# Matching the mean nearest-neighbour distance of Al3BN4 (P3m1) to a target value through the pressure

At which pressure does the mean nearest-neighbour distance of Al3BN4 (P3m1) come to 1.760 Å, within 0.001 Å? This is determined with PET-OMat-S in UPET 0.3.1. Calculations are available for 0, 2, 4 and 6 GPa only.

The first calculation, at 0 GPa, results in 1.770 Å. It is known that pressure usually brings the atoms closer together. As the current value is too high, 4 GPa is run next and gives 1.760 Å. With this, the tolerance is satisfied. In total, two runs were made.